Finding the share of Ti replaced by Hf that gives TiSi2 (Fddd) a target density

The target here is a density of 4.2 g/cm³ for TiSi2 (Fddd), accepted within 0.2 g/cm³. Runs at different values of the share of Ti replaced by Hf are calculated with PBE in VASP 6.6.1 until one meets it. The set of settings for which runs can be carried out is fixed to 0, 25, 50, 75 and 100 %.

The search starts at 100 %, where the result is 8.0 g/cm³. Because the first run was made at an extreme setting and came out too high, every remaining choice lies on one side of it. The workflow therefore moves to 75 %, and this run returns 7.1 g/cm³. Since the result moved toward the target but fell short, the next setting is 50 %, further in the same direction. It gives 6.1 g/cm³. A linear estimate from the last two results places the target near 3 %. The next run is therefore at 0 %, the closest setting available, and it gives 4.1 g/cm³. This value matches 4.2 g/cm³ within the tolerance, which ends the search.